Which of these 12 crystals with the spinel structure has a formation energy of -0.50 eV/atom, within 0.09 eV/atom? Each candidate is calculated in turn, with MACE-MPA-0 in MACE. For each candidate the mean atomic mass is available in advance:

| candidate | mean atomic mass (u) |
|---|---|
| LiTi2S4 | 33.0 |
| LiTi2Te4 | 87.6 |
| Ga2CuO4 | 38.1 |
| LiTi2Se4 | 59.8 |
| Hf2SiN4 | 63.0 |
| In2HgS4 | 79.8 |
| SiSn2N4 | 45.9 |
| Mg2SiO4 | 20.1 |
| Ge2SiN4 | 32.8 |
| CuRh2Se4 | 83.6 |
| Mg2SnO4 | 33.0 |
| Ni2CuTe4 | 98.8 |

For crystals with the spinel structure, a higher mean atomic mass mostly goes with a higher formation energy. We use this to pick the next candidate.

First candidate: CuRh2Se4, giving -0.40 eV/atom. Too high. Next comes a crystal with a lower mean atomic mass, In2HgS4 (79.8 u). Result: -0.46 eV/atom. This crystal matches the target -0.50 eV/atom. The search stops after two runs.